Finding a chosen formation energy among crystals that contain niobium

Here we look for a crystal among 13 crystals that contain niobium with a formation energy of -1.880 eV/atom, within 0.100 eV/atom, calculating the formation energy with r2SCAN in VASP 6.6.1 candidate by candidate. From earlier calculations, the candidates have the following values of mean nearest-neighbour distance.

```json
[
  {"candidate": "Nb2SiAs", "structure": "P6_3/mmc", "mean nearest-neighbour distance (Å)": 2.5516},
  {"candidate": "SrNb2PbO6", "structure": "Fm-3m", "mean nearest-neighbour distance (Å)": 2.1919},
  {"candidate": "Hf3Nb5C5N3", "structure": "Amm2", "mean nearest-neighbour distance (Å)": 2.2248},
  {"candidate": "NbMo3C2N2", "structure": "P3m1", "mean nearest-neighbour distance (Å)": 2.1712},
  {"candidate": "Hf2TiNbN4", "structure": "Imma", "mean nearest-neighbour distance (Å)": 2.2044},
  {"candidate": "TaNb3O8", "structure": "Cmmm", "mean nearest-neighbour distance (Å)": 1.9971},
  {"candidate": "Nb15Al", "structure": "Pm-3m", "mean nearest-neighbour distance (Å)": 2.8400},
  {"candidate": "NbWMo2Si2C2", "structure": "P3m1", "mean nearest-neighbour distance (Å)": 2.3001},
  {"candidate": "Nb2WO6", "structure": "P4_2/mnm", "mean nearest-neighbour distance (Å)": 2.0038},
  {"candidate": "Nb6GaGe", "structure": "Pm-3", "mean nearest-neighbour distance (Å)": 2.6235},
  {"candidate": "KCaNbWO6", "structure": "F-43m", "mean nearest-neighbour distance (Å)": 2.1347},
  {"candidate": "NbGaO2", "structure": "R-3m", "mean nearest-neighbour distance (Å)": 2.1283},
  {"candidate": "Nb2Mo2SeS5", "structure": "Pm", "mean nearest-neighbour distance (Å)": 2.4342}
]
```

For crystals that contain niobium, earlier results point to a simple pattern: the mean nearest-neighbour distance and the formation energy tend to rise together. A larger mean nearest-neighbour distance mostly means a higher formation energy, and the choice follows from that.

1. A first calculation for Hf3Nb5C5N3 yields a formation energy of -1.164 eV/atom.
2. That is too high, so the next candidate has a smaller mean nearest-neighbour distance: Nb2WO6, with 2.0038 Å. It gives -2.525 eV/atom.
3. The last two results, joined by a straight line, suggest a mean nearest-neighbour distance of about 2.1085 Å. Next is therefore NbGaO2, at 2.1283 Å, the nearest remaining candidate, giving -1.851 eV/atom.

This is the crystal that was being looked for, so the search ends here.